At which strain along [100] under uniaxial stress does AgGaS2 (I-42d) have a volume per atom of 21.556 Å³, to within 0.005 Å³? We address this with r2SCAN calculations in VASP. Calculations could be carried out at 0, +1, +2 and +3 % and at no other settings.

The starting point is +1 %. It gives 21.521 Å³. The result so far is too low. It is known that stretching a crystal usually gives it more volume. The next run therefore uses +2 %. It gives 21.554 Å³. The search stops here. The setting +2 % yields 21.554 Å³, meeting the target after two runs.